For BaSrHgAs2 (P3m1), the strain along [1-100] under uniaxial stress was sought at which the mean nearest-neighbour distance equalled 3.004 Å to within 0.001 Å. All runs used PBEsol in Quantum ESPRESSO. Runs were possible only at 0, +1.5, +3 and +4.5 %.

The starting point was 0 %. The result was 2.984 Å.

The last result was too low. The next setting, +3 %, was chosen on the side indicated by the fact that stretching a crystal usually moves its atoms apart. It gave 2.998 Å.

A straight-line estimate through the last two results gave roughly +4.3 %. Rounded to the nearest available setting, +4.5 %, this yielded 3.004 Å.

The tolerance was met, and the search ended here.